A transverse strain of 0.358 %, within 0.030 %, is targeted for ZrO2 (P4_2/nmc) by varying the strain along [001] under uniaxial stress. All runs were made in SIESTA 5.4.2 with PBEsol. Runs can only be performed at the following settings: -3, -1.5, +1.5 and +3 %.

A first calculation was made at +3 %, giving -0.303 %. The value so far is too low. Since a crystal that is stretched in one direction usually shrinks across it, the next run uses -1.5 %, which gives 0.182 %.

A linear estimate from the last two runs puts the target at about -3.1 %. The closest setting available, -3 %, was used and gives 0.371 %. The target of 0.358 % is thus met within tolerance, and the search stops here.